This search determines the biaxial strain in the (010) plane that brings the density of Al2NiPt (P2_1) to 9.767 g/cm³ (tolerance 0.020 g/cm³). Each run is a PBEsol calculation in VASP. Runs are available only at -1.6, -0.8, 0, +0.8 and +1.6 %.

A first calculation at 0 % yields 9.599 g/cm³. Because stretching a crystal usually lowers its density, a value that is too low calls for a move toward −1.6 %. That run gives 9.781 g/cm³.

The value falls inside the tolerance, and the search ends here. The exact target of 9.767 g/cm³ would lie near −1.477 %, judging by interpolation between runs.